**Nitrogen-doped crystals with a specified change in volume per atom**

Which of the 10 nitrogen-doped crystals has a change in volume per atom of -0.87 %, to within 0.10 %? Calculations with GFN1-xTB in tblite answer this, taking one candidate at a time.

The distance to the site's neighbours of each candidate is known from earlier calculations and is listed below.

```
candidate  crystal structure                                                                defect  mean distance to neighbours (Å)
SiC5                    P3m1  N-doped, +0.75% biaxial strain in the (0001) plane, cell of 54 atoms                             1.82
WMoS4                  P-6m2                                             N-doped, cell of 24 atoms                             2.00
W4Se5S3                 P3m1                                             N-doped, cell of 36 atoms                             2.01
Si5SnC6                 P3m1                                             N-doped, cell of 36 atoms                             1.94
Si7SnC8                   Cm                                             N-doped, cell of 32 atoms                             1.96
Al4As3P                 Amm2                                             N-doped, cell of 32 atoms                             2.05
AlGa2As2P                 Pm                                             N-doped, cell of 24 atoms                             2.16
Si3Ge5                 P-43m                                             N-doped, cell of 32 atoms                             2.26
Ga3As2P                 P3m1                                             N-doped, cell of 24 atoms                             2.21
Si4SnC5                I-4m2                                             N-doped, cell of 50 atoms                             1.94
```

The choice is guided by earlier results for nitrogen-doped crystals, in which a larger distance to the site's neighbours was mostly accompanied by a smaller change in volume per atom.

Run 1: N-doped Si7SnC8, -0.47 %. The value is above the target, which calls for a larger distance to the site's neighbours. N-doped W4Se5S3, at 2.01 Å, gives -0.84 %. With this result the crystal matches the target of -0.87 % within the tolerance, and the search stops.